Using PBEsol in VASP 6.6.1, we look for the biaxial strain in the (0001) plane at which Ca6MgTl (R-3m) reaches a volume per atom of 32.24 Å³, allowing a deviation of 0.20 Å³. It is worth keeping in mind that the runs are limited to a fixed set of settings, namely -3, -1.5, 0, +1.5 and +3 %.

We start at 0 % and obtain 33.09 Å³.

Our current result is too high. We know from physics that stretching a crystal usually gives it more volume. This points to -1.5 % as the next setting, and the calculation gives 32.29 Å³. The result therefore meets the target of 32.24 Å³ within the tolerance, and we end the search.